Mean nearest-neighbour distance of Sc4InN5 (R-3m) tuned by biaxial strain in the (0001) plane

Goal: a mean nearest-neighbour distance of 2.2787 Å (within 0.0020 Å) for Sc4InN5 (R-3m), to be reached by adjusting the biaxial strain in the (0001) plane. All runs used PET-OMat-S in UPET. Only the settings 0, +1, +2 and +3 % were available for runs.

A first calculation at 0 % gave 2.2681 Å. Result too low. Because stretching a crystal usually moves its atoms apart, the search moved to +2 %, which returned 2.2916 Å.

Fitting a straight line to the last two runs gave about +0.9 %. The closest setting on hand, +1 %, was run next and gave 2.2799 Å. That met the target within the tolerance. The search was closed after three runs.